Which of 14 crystals of two elements has a maximum zone-centre phonon frequency without LO shift of 540.9 cm⁻¹, within 20.0 cm⁻¹? We calculate the maximum zone-centre phonon frequency without LO shift with r2SCAN in the unnamed code, one candidate at a time.

From earlier calculations, the candidates have the following volumes per atom:

\begin{tabular}{lr}
\hline
candidate & volume per atom (Å³) \\
\hline
VRh (CsCl type) & 13.926 \\
Th2Tl (I4/mcm) & 31.235 \\
TiSn (NiAs type) & 22.230 \\
BeO (P4\_2/mnm) & 7.110 \\
LuIn3 (Cu3Au type) & 23.730 \\
AgBr (wurtzite) & 30.456 \\
In2Cu (CdI2 type) & 20.548 \\
ZnF2 (rutile) & 11.527 \\
LaHg2 (P6/mmm) & 26.574 \\
Nb3W (P4/mmm) & 17.356 \\
Li2O (antifluorite) & 7.968 \\
ZrV2 (cubic Laves) & 16.400 \\
Al3Ir2 (P-3m1) & 15.489 \\
TiGe3 (I4/mmm) & 16.893 \\
\hline
\end{tabular}

Earlier results on crystals of two elements guide the selection. Where the volume per atom is larger, the maximum zone-centre phonon frequency without LO shift is mostly lower.

1. The first calculation treats LuIn3 and yields 141.6 cm⁻¹.
2. That is too low, so the next candidate has a smaller volume per atom: ZnF2, at 11.527 Å³. It gives 521.4 cm⁻¹.

The value falls within the tolerance, which makes this the crystal the search looks for.